## Tuning InSb (zinc blende) to a target volume per atom by way of the pressure

Goal: find the pressure at which the volume per atom of InSb (zinc blende) reaches 33.799 Å³, within 0.100 Å³. Calculations with PBEsol in Quantum ESPRESSO 7.5 answer this. We can run at 0, 1, 2 and 3 GPa, nothing in between.

A first calculation at 0 GPa yields 34.548 Å³. Pressure lowers the volume per atom. With the current value too high, that points to 1 GPa, which gives 33.798 Å³. Target reached within the tolerance after two runs, so no further runs are needed.